The question was at which biaxial strain in the (001) plane the in-plane stress of Mg2Cd2Te2SeS (Pmm2) reaches -0.411 GPa, within 0.040 GPa. It was answered by calculations with PBE in GPAW 26.7.0. Runs can only be carried out at the following settings: -1, -0.5, +0.5 and +1 %.

A value of 0.206 GPa was obtained from the first run, at +0.5 %.

Because the result so far was too high and more stretching needs more tensile stress, -0.5 % was chosen next. It gave -0.212 GPa.

A straight line through the last two runs reaches the target at about -0.98 %. The nearest available setting, -1 %, was run next and gave -0.431 GPa.

The tolerance is met by this value, so the search was concluded.